## Matching a wanted maximum gap near the Fermi level among point defects in crystals that contain silicon

Among 11 point defects in crystals that contain silicon, we search for one with a maximum gap near the Fermi level of 2.8 eV, within 0.2 eV, calculating each candidate in turn with r2SCAN in VASP 6.6.1. From earlier calculations, the change in volume per atom of each candidate is known. The values are as follows.

| candidate | crystal structure | defect | change in volume (%) |
|---|---|---|---|
| Al2SiO5 | Pnma | F-doped, cell of 32 atoms | 2.54 |
| Si | diamond | 6.25% Al | 1.72 |
| Si2GeSn | R3m | B-doped, cell of 28 atoms | −3.02 |
| SiC | wurtzite | H-doped, cell of 48 atoms | 0.65 |
| SiN2 | Pa-3 | Se-doped, cell of 24 atoms | 9.18 |
| Si13Ge | R3m | 2.56% P | −0.62 |
| SiGe5N8 | I-4 | In-doped, cell of 28 atoms | 3.42 |
| Si3N4 | P31c | Se-doped, cell of 28 atoms | 3.36 |
| SiGe5C6 | P31m | P-doped, cell of 36 atoms | 3.45 |
| Si5Ge9 | R3m | Al-doped, cell of 42 atoms | 0.20 |
| SiO2 | P3_121 | Ga-doped, cell of 27 atoms | 3.37 |

Among point defects in crystals that contain silicon, a larger change in volume per atom mostly goes with a larger maximum gap near the Fermi level, according to earlier results. The search uses this to pick its next candidate.

For Al-doped Si5Ge9, the first candidate, the calculation returns 0.4 eV.

The result falls short. The next candidate, P-doped SiGe5C6, has a larger change in volume per atom of 3.45 % and yields 2.4 eV.

That is too low, so we pick a crystal with a larger change in volume per atom: Se-doped SiN2, with 9.18 %. It gives 2.7 eV.

The result meets the target of 2.8 eV, so this crystal is the answer.